**Density of Ta (bcc) as a function of pressure: locating a target value**

For Ta (bcc), the pressure is sought at which the density equals 16.87 g/cm³ within 0.06 g/cm³. The search uses r2SCAN as implemented in GPAW 26.7.0. Only the settings 0, 4, 8, 12 and 16 GPa are available for these runs.

A first calculation at 0 GPa returns 16.53 g/cm³.

The value so far is too low. Since pressure raises the density, the next setting lies on the side this indicates, and 8 GPa gives 17.17 g/cm³.

Fitting a straight line to the last two results puts the target at roughly 4.2 GPa. The closest setting that can be used is 4 GPa, and it gives 16.86 g/cm³.

The result is within tolerance, which concludes the search.